Screening crystals that contain niobium for a wanted formation energy

This search covers 12 crystals that contain niobium and looks for a formation energy of −0.255 eV/atom within 0.040 eV/atom, using PET-OMat-S as implemented in UPET for one candidate after another. The table below lists the mean nearest-neighbour distance of each candidate, taken from earlier calculations.

| candidate | structure | mean nearest-neighbour distance (Å) |
|---|---|---|
| Ta2Nb3CN4 | Amm2 | 2.24 |
| Nb3B2 | P4/mbm | 2.24 |
| NbNi2PtSi4 | Pm | 2.35 |
| Nb2Co3Ag | R-3m | 2.58 |
| TiNbSi2 | Pmmm | 2.60 |
| HfNb | P2_1/m | 2.87 |
| TaNbGa6 | Cmmm | 2.70 |
| Li4LaNbN4 | P2/m | 2.05 |
| Zr2NbMo3N6 | P3m1 | 2.18 |
| Nb2MoSi6 | Immm | 2.65 |
| Nb5Mo3 | R32 | 2.66 |
| TaNbSe5 | Amm2 | 2.51 |

Earlier results tell us that for crystals that contain niobium, the formation energy is mostly higher when the mean nearest-neighbour distance is larger. That guides the choice here. We start with Li4LaNbN4, which gives −0.858 eV/atom. Since we fell short, we look for a larger mean nearest-neighbour distance. TaNbSe5, at 2.51 Å, gives −0.382 eV/atom. The linear estimate says a mean nearest-neighbour distance of about 2.63 Å. We pick Nb2MoSi6, whose mean nearest-neighbour distance of 2.65 Å is the closest available, and obtain −0.451 eV/atom. The value for Nb2MoSi6 moved the wrong way, which shows that the mean nearest-neighbour distance is not the whole story. We keep going. To bring the value up we choose a larger mean nearest-neighbour distance: HfNb has 2.87 Å and gives 0.065 eV/atom. From the two latest results, a straight line gives a mean nearest-neighbour distance of roughly 2.73 Å. Among those left, TaNbGa6 is nearest with 2.70 Å, and its result is −0.228 eV/atom. That is close enough to −0.255 eV/atom, and this crystal is the one we were after.